The strain normal to the plane of TiTaRu2 (P4/mmm) depends on the biaxial strain in the (110) plane. We look for the biaxial strain in the (110) plane at which it equals 0.89 %, within 0.20 %. All runs use PET-MAD-S 1.6 in UPET. Only the settings -2, -1, +1 and +2 % are available for the calculations.

We begin at -2 %. The result is 1.63 %. We have a value that is too high. It is known that a crystal that is stretched in a plane usually gets thinner across it. That points the search toward -1 %. With -1 % we obtain 0.83 %.

This is within the tolerance. The search ends here. A finer estimate by interpolation puts exactly 0.89 % at about -1.08 %.